**Crystals of three elements: selection by band gap**

Target: band gap of 5.77 eV, tolerance 0.20 eV, among 12 crystals of three elements. Band gap is computed per candidate, using B3PW91 in VASP 6.6.1. Structures were relaxed beforehand with HSE06. Mean atomic mass is already known for all candidates:

<table>
<tr><th>candidate</th><th>mean atomic mass (u)</th></tr>
<tr><td>Pt2SeS (P4_2)</td><td>125.30</td></tr>
<tr><td>AlAgO2 (R-3m)</td><td>41.71</td></tr>
<tr><td>BaMnF6 (Fm-3m)</td><td>38.28</td></tr>
<tr><td>BaMoO4 (I4_1/a)</td><td>49.55</td></tr>
<tr><td>Ca2SiO4 (I4/mmm)</td><td>24.61</td></tr>
<tr><td>MgMnF6 (Fm-3m)</td><td>24.15</td></tr>
<tr><td>SrMnF6 (Fm-3m)</td><td>32.07</td></tr>
<tr><td>WMo3O12 (P4)</td><td>41.48</td></tr>
<tr><td>MnZnF6 (Fm-3m)</td><td>29.29</td></tr>
<tr><td>ScB3N4 (P-43m)</td><td>16.68</td></tr>
<tr><td>AlGaO3 (R3c)</td><td>28.94</td></tr>
<tr><td>InCuO2 (R-3m)</td><td>52.59</td></tr>
</table>

Among crystals of three elements, earlier results link a higher mean atomic mass to a smaller band gap in most cases. The search uses this to pick the next candidate.

1. Starting point Ca2SiO4, result 6.44 eV.
2. The result is above target, so SrMnF6, with a higher mean atomic mass of 32.07 u, is next. It gives 5.70 eV.

Target met. This crystal ends the search after two runs.